**Selecting one of the crystals of three elements by its density**

To find a density of 8.722 g/cm³, within 0.200 g/cm³, among 13 crystals of three elements, I ran PBEsol calculations in the unnamed code for one candidate after another. Each candidate's mean atomic mass, which was available beforehand, is given below.

| candidate | mean atomic mass (u) |
|---|---|
| AlBSb2 (P3m1) | 70 |
| CuPb2O3 (Immm) | 88 |
| FeCoSi (P-3m1) | 48 |
| Lu3YO6 (Pm) | 71 |
| LaTa3O9 (Pnma) | 64 |
| HfTiSi4 (C2/m) | 56 |
| Zn2SeS (R3m) | 60 |
| WMo7N8 (P3m1) | 60 |
| Ni2SbAs (Cm) | 79 |
| ZrMo3N4 (P-3m1) | 54 |
| Hg2SnPb (Cmmm) | 182 |
| Sc3InN (Pm-3m) | 53 |
| LiAlSe2 (I-42d) | 48 |

Among crystals of three elements, a higher mean atomic mass has generally gone together with a higher density in earlier results. The selection here is guided accordingly. The first candidate is FeCoSi, with a calculated density of 7.498 g/cm³. That is too low, so the next candidate should have a higher mean atomic mass: LaTa3O9, at 64 u. It gave 8.732 g/cm³. At 8.732 g/cm³, LaTa3O9 satisfies the target of 8.722 g/cm³, after two runs in total.